Problem: at which share of S replaced by Se does the mean nearest-neighbour distance of MnPtS4 (single layer) reach 2.43 Å, within 0.01 Å? We answer this with calculations using MACE-MPA-0 in MACE. The allowed settings are 0, 25, 50, 75 and 100 %, and no others.

We begin at 75 %. The result is 2.45 Å. The value exceeds the target. We do not yet know the direction of change, so a second run is made at 25 %. The result is 2.39 Å. A straight line through the last two runs reaches the target at about 58 %. The nearest available setting is 50 %. It gives 2.43 Å. The result agrees with the target 2.43 Å within the tolerance. We stop after three runs.